Screening crystals that contain chromium for a target maximum atomic orbital moment

This search looks for a crystal with a maximum atomic orbital moment of 0.074 μB, within 0.001 μB, among 12 crystals that contain chromium. Each candidate in turn gets a PBEsol+SOC calculation in VASP. Before these calculations, we relax all crystal structures with PBEsol. For each candidate, earlier calculations supply the maximum atomic spin moment, shown in the table that follows.

| candidate | structure | max. spin moment of an atom (μB) |
|---|---|---|
| Cr2CoSe4 | C2/m | 2.865 |
| CrBiO3 | R3c | 2.614 |
| SrCrO2 | P4/mmm | 2.641 |
| CrB2 | P6/mmm | 0.651 |
| CrRh3 | Cu3Au type | 1.674 |
| CrSbO3 | R3c | 2.629 |
| CrNiGe | P6_3/mmc | 1.730 |
| CrCo2Ge | Heusler | 2.090 |
| Mn8Cr | I4/mmm | 0.995 |
| TiCrO3 | R3c | 2.126 |
| CrCoGe | P6_3/mmc | 1.718 |
| MnCrGe | P6_3/mmc | 1.077 |

For crystals that contain chromium, earlier results indicate that the maximum atomic spin moment and the maximum atomic orbital moment mostly rise together. The search therefore picks candidates by their maximum atomic spin moment.

1. First, we calculate TiCrO3 and obtain 0.031 μB.
2. To bring the result up toward the target, we choose a larger maximum atomic spin moment: Cr2CoSe4 with 2.865 μB, giving 0.074 μB.

That identifies the crystal in question, which ends the search after two runs.